On the biaxial strain in the (001) plane required for a given minimum direct gap of CdP2 (Pna2_1)

This problem asks for the biaxial strain in the (001) plane that brings the minimum direct gap of CdP2 (Pna2_1) to 1.803 eV, within 0.008 eV. Each run is an r2SCAN calculation in the unnamed code. Runs are possible at -2.4, -1.2, 0, +1.2 and +2.4 %, and at no intermediate or other setting.

The initial calculation at 0 % yields 1.929 eV.

This value is too high. Since a single run does not show in which direction to move, a second run is made at -2.4 %. It gives 1.805 eV.

This result is acceptable within the tolerance, which ends the search.